Calculations with LDA in CP2K are used to search 8 films that contain aluminium for one with an electron affinity of 4.49 eV, within 0.03 eV. Only one candidate is calculated at a time. Prior to these calculations, each crystal structure was relaxed with PBEsol.

Earlier calculations provide the band gap for every candidate, as given in the following table.

| candidate | crystal structure | film | band gap (eV) |
|---|---|---|---|
| Ga3AlN4(11-20) | P3m1 | 7.9 Å | 1.904 |
| AlGa2In2As5(11-20) | R3m | 4.1 Å | 1.560 |
| Al3InN4(11-20) | P3m1 | 8.0 Å | 1.433 |
| YAlN2(11-20) | R-3m | 6.4 Å | 1.345 |
| Al7Sb2As5(110) | – | 14 Å, Sb at the surface | 0.335 |
| AlIn2Sb2P(010) | Cm | 6.6 Å | 0.290 |
| Sc2Al2InN5(100) | C2/m | 17.6 Å | 0.424 |
| Al4InSb5(11-20) | R3m | 4.4 Å | 1.362 |

Earlier results for films that contain aluminium show that those with a larger band gap mostly have a smaller electron affinity. This is used to guide the choice of the next candidate.

AlIn2Sb2P(010) is calculated first. The result is 4.86 eV. The value lies above the target. A candidate with a larger band gap is therefore needed, and Sc2Al2InN5(100), with 0.424 eV, is calculated, giving 3.82 eV. A straight-line estimate gives a band gap of approximately 0.338 eV for the target. Of the candidates left, Al7Sb2As5(110) lies nearest, at 0.335 eV, and a value of 4.57 eV is found. On the basis of the results obtained and the rule used to guide the search, the required crystal is expected to have a band gap between 0.335 eV and 0.424 eV. None of the candidates not yet calculated falls within this interval. The closest value found is that of Al7Sb2As5(110), 4.57 eV, and the search is therefore ended after three runs.